The task is to determine the biaxial strain in the (0001) plane that brings the effective hole mass of WMoSe4 (P-6m2) to 0.81 mₑ ± 0.01 mₑ, by calculations with PBE+D3(BJ) in VASP 6.6.1. The accessible settings are limited to -1.2, 0, +1.2 and +2.4 %.

A first calculation at +2.4 % yields 0.76 mₑ.
A value too low at the extreme setting leaves settings on one side only. Of these, +1.2 % comes next. Its result is 0.81 mₑ.
The search ends here, after two runs. The result is within the tolerance.